Which of 13 crystals that contain tantalum has a formation energy of −1.8645 eV/atom, within 0.0700 eV/atom? The formation energy is calculated with PBEsol in VASP 6.6.1 for one candidate at a time.

The following table reports the mean nearest-neighbour distance of each candidate from earlier calculations.

```
candidate	mean nearest-neighbour distance (Å)
TaCu5RhMo (Cm)	2.5468
Ta3CrC2 (P6_3/mmc)	2.2699
LaMg2TaN4 (I-4m2)	2.1767
HfTa2C3 (P2/m)	2.2348
Ta5VC6 (C2/m)	2.1820
ZrTaAl2 (P4/mmm)	2.8721
TaW2Mo2C5 (P3m1)	2.1858
Li3TaCo2O6 (C2/m)	1.9800
TaNb2 (I4/mmm)	2.8260
ZrTa3C4 (C2/m)	2.2253
Ba3SrTaNbO9 (P3m1)	2.1692
Ta3Co3SiGe2 (P-6)	2.4249
TaNbSbAs2P (Cm)	2.6195
```

Among crystals that contain tantalum, a larger mean nearest-neighbour distance mostly goes with a higher formation energy, according to earlier results. The search makes use of this.

For TaW2Mo2C5, the first candidate, the calculation gives −0.2353 eV/atom.

This result is too high, so the next candidate has a smaller mean nearest-neighbour distance: Li3TaCo2O6, with 1.9800 Å. It gives −1.8640 eV/atom.

This crystal matches the target −1.8645 eV/atom, so the search stops here after two runs.